# Selecting from crystals that contain titanium by formation energy

The task is to find a crystal with a formation energy of −2.755 eV/atom, within 0.100 eV/atom, among 12 crystals that contain titanium. The formation energy of each candidate is computed separately with PBEsol in the unnamed plane-wave code. The candidates and their known mean atomic masses:

<table>
<tr><th>candidate</th><th>mean atomic mass (u)</th></tr>
<tr><td>Ca2Ti2MnO8 (C2/m)</td><td>27.60</td></tr>
<tr><td>TiIrO4 (Cmmm)</td><td>50.68</td></tr>
<tr><td>La3Ti2N3O4 (I-4m2)</td><td>51.54</td></tr>
<tr><td>TiTaVAl5 (P4/mmm)</td><td>51.83</td></tr>
<tr><td>Ti2Ga6C (Fm-3m)</td><td>58.45</td></tr>
<tr><td>TiAlWMo (P4mm)</td><td>88.66</td></tr>
<tr><td>TiNb2Re (P2/m)</td><td>104.97</td></tr>
<tr><td>HfTi2Cr2N5 (R3m)</td><td>44.83</td></tr>
<tr><td>Ti2GePbO6 (P4/mmm)</td><td>47.16</td></tr>
<tr><td>LiTiO2 (R-3m)</td><td>21.70</td></tr>
<tr><td>Ti4PdPt3Ge4 (P-43m)</td><td>97.80</td></tr>
<tr><td>ZrTiMo2Si8 (Pm)</td><td>46.31</td></tr>
</table>

In earlier results for crystals that contain titanium, crystals with a higher mean atomic mass mostly have a higher formation energy. This rule, which applies to crystals that contain titanium, directs the search.

1. For HfTi2Cr2N5, the first candidate, the calculation gives −1.313 eV/atom.
2. The value exceeds the target, so the choice moves to a lower mean atomic mass. LiTiO2 (21.70 u) gives −2.710 eV/atom.

The search therefore ends with this crystal.